Setting the density of Ta3NbO10 (Pmm2) through the biaxial strain in the (100) plane

This section determines, by calculation with PET-OMAD-S in UPET 0.3.1, the biaxial strain in the (100) plane that gives Ta3NbO10 (Pmm2) a density of 7.49 g/cm³ to within 0.02 g/cm³. At settings other than -1, 0, +1 and +2 %, no runs could be done.

Starting at 0 %, one obtains 7.62 g/cm³.

It is known that stretching a crystal usually lowers its density. With the current value too high, the search therefore moves to +2 %, where the result is 7.36 g/cm³.

A straight line fitted through the two latest points meets the target near +1.0 %. The closest setting available, +1 %, yields 7.49 g/cm³.

Since this value satisfies the tolerance, the search terminates after three runs.